# Tuning the lattice parameter a of Sb2Se3 (single layer) by share of Sb replaced by Bi

We look for the share of Sb replaced by Bi at which the lattice parameter a of Sb2Se3 (single layer) reaches 4.016 Å, within 0.006 Å, using PBEsol in GPAW 26.7.0. Any run has to use one of 0, 16.7, 66.7, 83.3 and 100 %.

At 0 %, the first result is 3.992 Å.

Since the opening run used a limiting setting and its value was too low, only one side is left to try. Running 16.7 % next gives 4.013 Å. The target of 4.016 Å is thus met within the tolerance after two runs.